Which strain along [100] under uniaxial stress gives Mg2Zn3O5 (Imm2) a mean nearest-neighbour distance of 1.960 Å, within 0.001 Å? We find out by calculation with PBEsol in VASP. Only the settings -4.5, -3, -1.5 and 0 % are open to us.

The search starts at 0 %, which gives 1.970 Å. At this point the value is too high. A known fact helps here: stretching a crystal usually moves its atoms apart. It points the search toward -1.5 %. The value for -1.5 % is 1.967 Å. By a linear estimate, the target lies at about -5.0 %. The nearest setting available is -4.5 %, which yields 1.960 Å. This meets the target within the tolerance. The search took three runs.